At what biaxial strain in the (0001) plane does the density of LaAuGe (P6_3mc) reach 9.461 g/cm³, within 0.010 g/cm³? We answer this with calculations using r2SCAN in the unnamed plane-wave code. Only the following settings are available for runs: -1.5, -0.75, 0, +0.75 and +1.5 %.

The run at −1.5 % comes first and gives 9.542 g/cm³.

Because stretching a crystal usually lowers its density, a result that is too high points toward 0 %. Running at 0 %, we obtain 9.457 g/cm³. That is within the tolerance, and the search is complete.